GeO2 (rutile): finding the strain along [001] under uniaxial stress that gives the wanted band gap

Target: a band gap of 1.81 eV for GeO2 (rutile), within 0.03 eV. To get there, the strain along [001] under uniaxial stress is changed and each run is calculated in FLEUR with revPBE. All calculations start from structures relaxed with PBE. We can set up runs at -4.5, -3, -1.5 and 0 % and at no other setting.

Beginning with 0 %, the value comes out at 1.46 eV. Too low on the first run, which already used an extreme setting. The remaining choices all lie on one side. Trying -3 %: 1.82 eV. This meets the target of 1.81 eV. Search ends.